Target: a mean nearest-neighbour distance of 1.7552 Å ± 0.0009 Å for Cu2SiO4 (I4_1/amd). Setting varied: biaxial strain in the (001) plane. Method: PBE in VASP. Runs are available only at 0, +0.8, +1.6 and +2.4 %.

The first run, at 0 %, gives 1.7369 Å. Because stretching a crystal usually moves its atoms apart, a value that is too low calls for a move toward +0.8 %. That run gives 1.7425 Å. A straight line through the last two runs reaches the target at about +2.61 %. The nearest available setting, +2.4 %, gives 1.7547 Å. This is within the tolerance, and the search ends.